### Finding the biaxial strain in the (010) plane that gives TaSbP4O10 (Pc) a target band gap

We search for the biaxial strain in the (010) plane that brings the band gap of TaSbP4O10 (Pc) to 1.889 eV within 0.006 eV, using r2SCAN+D3(BJ)-ATM in the unnamed code. A relaxation with PBE precedes these calculations and fixes the structures. Runs are available at -1.5, -1, -0.5 and 0 % and at no other setting.

We start at 0 % and obtain 1.920 eV. With the first run at an end setting already too high, the search continues in the one direction left open. It tries −1 % and obtains 1.837 eV. Drawing a straight line through the last two results places the target near −0.37 %. We take −0.5 %, the nearest setting we can use, and obtain 1.889 eV. This is within the tolerance, so the search ends.

The table below lists every run described above, in the order we carry them out.

| strain (%) | band gap (eV) |
|---|---|
| 0 | 1.920 |
| −1 | 1.837 |
| −0.5 | 1.889 |